**Tuning the bulk modulus of GaCuO2 (R-3m) by pressure**

The question is at which pressure the bulk modulus of GaCuO2 (R-3m) reaches 230 GPa, within 4 GPa. Calculations with PET-OMAD-S in UPET answer it. Each run must use one of the settings 0, 5, 10, 15 and 20 GPa.

The search starts at 0 GPa. The value there is 162 GPa. The first setting tried was the outermost one available. The value it produced was too low. Only one direction is left open. The next run uses 5 GPa and returns 185 GPa.

The last two runs define a straight line. It meets the target at about 14.8 GPa. At 15 GPa, the nearest setting, the value is 229 GPa. This is close enough to the target. No further runs are needed.